The search covers 11 crystals that contain sodium. Formation energy is calculated successively with MACE-MPA-0 in MACE 0.3.16 until a value within 0.1000 eV/atom of -0.9887 eV/atom is found. Table: volume per atom per candidate, from earlier calculations.

\begin{tabular}{lr}
\hline
candidate & volume per atom (Å³) \\
\hline
NaInCu2O4 (Amm2) & 12.118 \\
Cs2Na2SiO4 (P-1) & 19.365 \\
CsNaCd8As6 (Pmmm) & 27.798 \\
Na3Au3Sb2 (R-3m) & 25.863 \\
Na6CuAuO4 (Cmmm) & 17.933 \\
NaTl (CsCl type) & 29.361 \\
Na2IBrO6 (Cm) & 22.323 \\
NaLaTi2O6 (Cmmm) & 11.865 \\
NaCdAgSiS4 (I-4) & 23.984 \\
Na2Al3AgO6 (C2/c) & 10.270 \\
NaScTa2O6 (Fm-3m) & 12.639 \\
\hline
\end{tabular}

The choice of the next candidate follows a trend seen in earlier results for crystals that contain sodium: a larger volume per atom mostly comes with a higher formation energy.

The first candidate is Na2Al3AgO6. Its formation energy is -2.4013 eV/atom. This is too low, so a crystal with a larger volume per atom is next: Cs2Na2SiO4, with 19.365 Å³. It gives -2.1149 eV/atom. Too low. Next candidate with a larger volume per atom: Na3Au3Sb2 (25.863 Å³), result -0.3722 eV/atom. Fitting a straight line to the last two points gives a volume per atom of about 23.564 Å³. NaCdAgSiS4, at 23.984 Å³, is the nearest match left. It yields -0.6731 eV/atom. A straight line through the last two results puts the target at a volume per atom of about 22.013 Å³. Of the candidates left, Na2IBrO6 comes nearest, at 22.323 Å³, and it gives -0.9257 eV/atom. This crystal fits the search, which ends after five runs.